For PdPt3Si2Ge2 (Pm), the goal is a density of 11.850 g/cm³ within 0.007 g/cm³, and the strain along [100] under uniaxial stress that gives it is sought through r2SCAN calculations in VASP. The available settings were limited to -1.6, -0.8, 0, +0.8 and +1.6 %.

The search begins at 0 %, with a result of 11.784 g/cm³. So far the result is too low, and because stretching a crystal usually lowers its density, the search moves to −0.8 %. There the calculation gives 11.817 g/cm³. A straight line through the last two runs reaches the target at about −1.60 %. The nearest available setting is −1.6 %, which gives 11.848 g/cm³. This is within the tolerance, and the search ends after three runs.